The biaxial strain in the (11-20) plane at which MgZnCdO3 (P3m1) reaches a chosen density

At which biaxial strain in the (11-20) plane does the density of MgZnCdO3 (P3m1) reach 6.45 g/cm³, within 0.01 g/cm³? To answer this I ran calculations with PBEsol in ABINIT 10.8.3. Runs are possible only at the following settings: -2, -1, 0, +1 and +2 %.

The first run, at -1 %, gave 6.59 g/cm³. With the result too high, I relied on the fact that stretching a crystal usually lowers its density. That points towards +1 %, which gave 6.45 g/cm³. As this is within the tolerance, no further runs were needed. The search took two runs in total.